Using UPET 0.3.1 with PET-MAD-S 1.6, the search determines the pressure at which the lattice parameter a of Ti2PtMoSi4 (Pm) equals 4.6763 Å, within a tolerance of 0.0090 Å. Runs are possible only at the following settings: 0, 4, 8 and 16 GPa.

Starting at 0 GPa, the workflow obtains 4.7898 Å.

The value obtained so far is too high. Because pressure usually shortens the lattice parameters, the search moves to 8 GPa, which gives 4.6712 Å.

The value is close enough to the target, and the workflow ends the search at this point.